# Dependence of the volume per atom of ZrHfO4 (Pc) on pressure

Calculations with PBEsol, performed in GPAW, are used to determine the pressure at which ZrHfO4 (Pc) attains a volume per atom of 11.35 Å³, within 0.03 Å³. Results may be obtained at 0, 2.5, 5, 7.5 and 10 GPa, but not at intermediate or other settings.

The first run, at 0 GPa, gives 11.50 Å³. At this stage the result was too high. It is known that pressure lowers the volume per atom. Accordingly, the search moved to 2.5 GPa, where the calculated value was 11.33 Å³.

This satisfies the tolerance. In total the search comprised two runs. Interpolation between the runs places exactly 11.35 Å³ at about 2.21 GPa.